Selecting a crystal with a prescribed formation energy from crystals that contain aluminium

Which of 14 crystals that contain aluminium has a formation energy of -0.91 eV/atom, within 0.05 eV/atom? The formation energy is calculated with PET-MAD-S 1.6 in UPET for one candidate at a time. The following table reports the mean nearest-neighbour distance of each candidate from earlier calculations.

| candidate | structure | mean nearest-neighbour distance (Å) |
|---|---|---|
| Al2GaSb2As | I-4m2 | 2.58 |
| CaAlSi | P-6m2 | 2.70 |
| ScAl2P3 | P-6m2 | 2.55 |
| AlIn2Sb2P | C2/m | 2.63 |
| KNa2AlF6 | Fm-3m | 2.10 |
| YAl4GaN6 | Cm | 1.91 |
| Sc3Al2GaN6 | Amm2 | 1.98 |
| AlGa3In4AsN7 | Pm | 2.02 |
| Al2GaInSb4 | Amm2 | 2.69 |
| Al2CuRu | Cmmm | 2.55 |
| Al2RhIr | P4/mmm | 2.58 |
| AlGa5N6 | P3m1 | 1.93 |
| TaAlRu | Amm2 | 2.61 |
| Zn2Al3InSe8 | C2 | 2.43 |

Among crystals that contain aluminium, a larger mean nearest-neighbour distance mostly goes with a higher formation energy, according to earlier results. The search makes use of this.

1. Starting with CaAlSi, the formation energy is found to be -0.45 eV/atom.
2. The result lies above the target. The search therefore moves to ScAl2P3, whose mean nearest-neighbour distance is smaller at 2.55 Å, and obtains -0.77 eV/atom.
3. From a linear estimate, the target corresponds to a mean nearest-neighbour distance of about 2.48 Å. The search continues with Zn2Al3InSe8, whose mean nearest-neighbour distance of 2.43 Å is nearest, and obtains -0.94 eV/atom.

This is the crystal that was looked for, and the search ends.